For TlCl (CsCl type), we look for the isotropic strain that brings the pressure to 0.32 GPa, within 0.10 GPa. Each setting is calculated with PBE, using the unnamed plane-wave code. Only the following settings can be run: -3, -2.5, -2, -1.5, -1, -0.5, +1.5, +2.5 and +3 %.

At +2.5 % the result is -1.36 GPa.

Current value: too low. Because compressing the lattice raises the pressure, the search moves toward +1.5 %. Result: -0.88 GPa.

A straight line through the last two runs reaches the target at about -1.00 %. The nearest available setting is -1 %, which gives 0.71 GPa.

From the last two results, a straight line meets the target at roughly -0.39 %. The run at -0.5 %, the closest available, gives 0.34 GPa.

Since this lies within the tolerance, the setting is accepted and the search ends.

Below is the full list of runs, in the same order as they were made.

```
strain (%)	pressure (GPa)
2.5	-1.36
1.5	-0.88
-1	0.71
-0.5	0.34
```